Target: an effective electron mass of 0.370 mₑ, within 0.030 mₑ, among 10 crystals of four elements. Calculations run one candidate at a time, with PBEsol in the unnamed plane-wave code. From earlier calculations, minimum direct gap for each candidate is as follows.

```json
[
  {"candidate": "KZr2AlO6", "structure": "Amm2", "minimum direct gap (eV)": 3.574},
  {"candidate": "LaLuSc2O6", "structure": "R3", "minimum direct gap (eV)": 4.343},
  {"candidate": "NaLi3H8N4", "structure": "C2", "minimum direct gap (eV)": 2.721},
  {"candidate": "BeAl2SiP4", "structure": "I-42m", "minimum direct gap (eV)": 1.167},
  {"candidate": "CdPb3Te2Se2", "structure": "R3m", "minimum direct gap (eV)": 0.547},
  {"candidate": "ZnCd5SeS5", "structure": "P31m", "minimum direct gap (eV)": 1.033},
  {"candidate": "Si3Ge2PbN8", "structure": "Pm", "minimum direct gap (eV)": 1.357},
  {"candidate": "LaGa2BiO6", "structure": "I-42m", "minimum direct gap (eV)": 2.559},
  {"candidate": "Mg3HgTe3S", "structure": "Pmm2", "minimum direct gap (eV)": 1.074},
  {"candidate": "TiSnPb2O6", "structure": "R3m", "minimum direct gap (eV)": 2.668}
]
```

Among crystals of four elements, a larger minimum direct gap has mostly gone with a larger effective electron mass in earlier results, so that guides which candidate to try. The search begins with KZr2AlO6, whose effective electron mass is 0.629 mₑ. Since the value is too high, NaLi3H8N4 is tried next for its smaller minimum direct gap of 2.721 eV. It gives 0.520 mₑ. Following a straight line through the last two results, a minimum direct gap of about 1.547 eV should fit. Si3Ge2PbN8, with 1.357 eV, is the nearest remaining and gives 0.425 mₑ. A linear estimate from the last two results points to a minimum direct gap near 0.567 eV. The closest remaining candidate is CdPb3Te2Se2, at 0.547 eV, which gives 0.174 mₑ. The last two results give a linear estimate of about 1.180 eV for the minimum direct gap. Among the remaining crystals BeAl2SiP4 is closest, at 1.167 eV. It gives 0.353 mₑ. That matches the target of 0.370 mₑ within the tolerance. Search done after five runs.